Aim of this series: the biaxial strain in the (0001) plane giving Li3P (P6_3/mmc) a maximum zone-centre phonon frequency without LO shift of 495.08 cm⁻¹ within 1.00 cm⁻¹, found from runs with PBEsol in GPAW. The runs were limited to -2, -1, 0, +1 and +2 %. No other settings were possible.

The series began at +2 %, with a result of 487.54 cm⁻¹.

The first run had used a setting at one end of the range, and its result was too low. Only settings on one side were left, so 0 % came next. It gave 489.15 cm⁻¹.

The last step went the right way but not far enough, so the next run was at −1 %, further on. It gave 494.55 cm⁻¹.

The search ended here, since the result was inside the tolerance. Total: three runs.